Search among crystals that contain magnesium for a target minimum direct gap

This section searches 8 crystals that contain magnesium for a minimum direct gap of 2.106 eV, within 0.060 eV. Calculations are done individually with FLEUR, using WC. The input structures were relaxed with PBEsol prior to this work.

The mean atomic mass of each candidate is already known and is listed below.

```
candidate    structure  mean atomic mass (u)
MgScTe2I         I-4m2                  90.3
Mg3Zn2O5          Immm                  28.4
MgCdHgTe3         P3m1                 120.0
MgSe       zinc blende                  51.6
NaMgAs          P4/nmm                  40.7
MgZn2Se3          P3m1                  65.3
MgScSe2I         I-4m2                  70.8
MgZnO2            Fmm2                  30.4
```

Among crystals that contain magnesium, a higher mean atomic mass has mostly been found together with a smaller minimum direct gap in earlier results. This trend is used to select candidates.

1. First run: MgCdHgTe3, with a minimum direct gap of 0.272 eV.
2. Since the value is below the target, NaMgAs is chosen next for its lower mean atomic mass of 40.7 u. It yields 1.010 eV.
3. Below target. Next is Mg3Zn2O5, with a lower mean atomic mass (28.4 u). Result: 2.392 eV.
4. A linear estimate from the last two results gives a mean atomic mass of roughly 30.9 u. The closest remaining candidate is MgZnO2 (30.4 u), with a result of 1.769 eV.

The search terminates here, after four runs, with no crystal found. The current results, read against the search rule, indicate a mean atomic mass between 28.4 u and 30.4 u for the wanted crystal. No remaining candidate has a mean atomic mass within these limits. The closest computed value was 2.392 eV, for Mg3Zn2O5.